Here we have 15 crystals of two elements, and we want the one whose mean nearest-neighbour distance is 1.70 Å, within 0.03 Å. We'll compute mean nearest-neighbour distance candidate by candidate with Tersoff in LAMMPS 22 Jul 2025.

We start from the mean atomic mass of each candidate, which is already known:

| candidate | structure | mean atomic mass (u) |
|---|---|---|
| Si7Ge | R3m | 33.7 |
| SiGe5 | Imm2 | 65.2 |
| BeO | wurtzite | 12.5 |
| SiO2 | I-42d | 20.0 |
| SiGe5 | I-4m2 | 65.2 |
| GaN | zinc blende | 41.9 |
| SiGe7 | P-4m2 | 67.1 |
| SiC | P6_3mc | 20.0 |
| Si3Ge5 | P1 | 55.9 |
| Si3Ge4 | R3m | 53.5 |
| SiGe | I2_12_12_1 | 50.4 |
| SiGe2 | Pmn2_1 | 57.8 |
| Si3Ge2 | C2/m | 45.9 |
| Si11Ge3 | Imm2 | 37.6 |
| Si7Ge3 | Imm2 | 41.4 |

For crystals of two elements, a higher mean atomic mass has mostly gone with a larger mean nearest-neighbour distance in earlier results, so that's a useful guide here.

First up is SiGe5 (Imm2): 2.42 Å. Since the result is above the target, we pick SiC with its lower mean atomic mass of 20.0 u. That gives 1.87 Å. Too high. Next is BeO, whose mean atomic mass is lower at 12.5 u, and it gives 1.69 Å. So this is the crystal we were looking for.